Task: find the pressure that brings the lattice parameter b of B3AsPN (Cm) to 3.086 Å. The result may deviate by 0.003 Å. We compute with GFN1-xTB in tblite. Only the following settings can be computed: 0, 2.5, 5 and 10 GPa.

The search begins at 0 GPa. This gives 3.098 Å.

The value so far is too high. We know that pressure usually shortens the lattice parameters. The next setting is therefore 5 GPa. It gives 3.071 Å.

A linear estimate puts the target at about 2.2 GPa. The closest setting we can use is 2.5 GPa. This yields 3.085 Å.

That lies within the tolerance. The search took three runs.

All runs from the steps above are collected below in the order in which they were made.

```
pressure (GPa)  b (Å)
0               3.098
5               3.071
2.5             3.085
```